**InAs (zinc blende): locating a target in-plane stress as a function of biaxial strain in the (001) plane**

The biaxial strain in the (001) plane required for the in-plane stress of InAs (zinc blende) to reach 1.2 GPa, within a tolerance of 0.1 GPa, is located by a series of PBE runs in GPAW. No settings other than -2, -1, +1 and +2 % were available for the calculations.

The search is started at +1 %, where 0.7 GPa is obtained. +2 % was tried next, because the value so far was too low and more stretching needs more tensile stress. It gave 1.3 GPa. With this value, the target of 1.2 GPa is reached within the tolerance after two runs, and the search was stopped.